## Screening films that contain gallium for a target electron affinity

Which of 10 films that contain gallium has an electron affinity of 2.577 eV, within 0.020 eV, is determined by calculating the electron affinity of one candidate at a time with HSE03 in VASP. Geometries were taken from a prior relaxation with r2SCAN. Values of band gap for the candidates, as obtained in earlier calculations, are collected below.

```
candidate         crystal structure    film  band gap (eV)
Al2Ga3As5(100)                I-4m2   4.0 Å          2.265
AlGaPN(11-20)                  P3m1   8.7 Å          1.350
GaCuTe2(110)                  I-42d   4.2 Å          1.907
Al3GaInP5(11-20)                R3m   7.8 Å          1.892
ScGaN2(11-20)                  P3m1   5.0 Å          2.300
Ga3Sb2As(100)                 I-4m2   8.5 Å          0.973
Ga3AsN2(110)                 Cmc2_1  10.3 Å          1.899
GaIn2Sb3(010)                  Imm2   6.8 Å          0.455
Ga2InAs3(010)                  Imm2  12.5 Å          1.219
AlGa2B3N6(010)                   Cm   4.3 Å          1.655
```

Earlier results for films that contain gallium show that those with a larger band gap mostly have a smaller electron affinity. This guides the choice of candidates.

The first calculation, for Ga3Sb2As(100), gives 3.879 eV.

With the value too high, the next choice is ScGaN2(11-20), whose band gap of 2.300 eV is larger. The calculation gives 2.567 eV.

This meets the target: ScGaN2(11-20) gives 2.567 eV, after two runs.